Among 10 films with (100) faces, we want the one that reaches an ionisation energy of 6.5 eV, within 0.1 eV. We compute the ionisation energy with PBE in VASP, one crystal after another. We don't relax the structures in these runs. That step uses LDA, a different method, and happens first.

The table below collects the band gap of each candidate, as earlier calculations give it.

```
candidate         crystal structure                    film  band gap (eV)
Cs2TiIBrCl4(100)               I4mm                   3.7 Å           1.64
HfTiO4(100)                   I-4m2                   5.8 Å           2.62
BaZrGe2(100)                 Pmn2_1                   3.9 Å           0.16
RbGaBrF3(100)                     –  7 Å, Br at the surface           4.27
Ga3AsP2(100)                  I-4m2                   5.8 Å           0.17
Ge(100)                      I4/mmm        10.3 Å, H-capped           0.72
Li2LuCl5(100)                  I4/m                   8.1 Å           3.66
ZnHg4Te5(100)                  Imm2                   4.5 Å           1.50
BeGaAgS3(100)                   P-1                  14.6 Å           0.91
ZnO(100)                   P4_2/mnm                  11.1 Å           1.04
```

If we look at earlier results for films with (100) faces, a larger band gap mostly comes with a higher ionisation energy. We choose the next candidate with that in mind. We begin with Ge(100) and get 4.5 eV. That lands too low. We choose Li2LuCl5(100), which has a larger band gap of 3.66 eV, and get 7.5 eV. We take a linear estimate through the last two results: a band gap of about 2.68 eV. The best match left is HfTiO4(100), at 2.62 eV, which gives 6.6 eV. That matches what we want, so this crystal is our answer.